The aim is to find, among 10 crystals that contain tungsten, one with a volume per atom of 12.834 Å³ ± 0.200 Å³. Candidates are calculated one by one with PET-OMat-S in UPET 0.3.1.

We already have the mean atomic mass for every candidate, as follows.

| candidate | mean atomic mass (u) |
|---|---|
| TiNbCo8W2 (P3m1) | 81.66 |
| Co5IrWMo (Amm2) | 95.83 |
| TiIr2WO8 (Cmm2) | 62.01 |
| Ta2W (Fmmm) | 181.91 |
| CoNiW2 (Pmmm) | 121.33 |
| Ni2WMo (Pmm2) | 99.29 |
| WSnTe8 (P422) | 132.33 |
| BaCaWMoO8 (I-4) | 48.77 |
| MgZnW2O8 (P2) | 48.78 |
| Li2WGeO6 (R-3) | 36.63 |

In earlier results for crystals that contain tungsten, mean atomic mass and volume per atom mostly rise together. We pick candidates with this in mind.

The search begins with CoNiW2. The calculated volume per atom is 13.268 Å³. To bring the value down, a crystal with a lower mean atomic mass is chosen. This is Ni2WMo (99.29 u), which gives 13.222 Å³. This is too high. A crystal with a lower mean atomic mass is next: Co5IrWMo, with 95.83 u. It gives 12.144 Å³. The search stopped after three runs. According to the results and the search rule, the wanted mean atomic mass lies between 95.83 u and 99.29 u. No untried candidate has a mean atomic mass in this range. The closest result was 13.222 Å³, for Ni2WMo.